To find the pressure at which Ge2Se6C (C222) has a mean nearest-neighbour distance of 2.142 Å (within 0.002 Å), I ran r2SCAN+D3(BJ)-ATM calculations in the unnamed plane-wave code. Only 0, 1.5, 3 and 4.5 GPa are available as settings for the runs.

I started at 0 GPa, which gives 2.169 Å. So far the value is too high. The next setting follows from the fact that pressure usually brings the atoms closer together, which points to 3 GPa. Its result is 2.141 Å. This is close enough to 2.142 Å, and the search ends after two runs.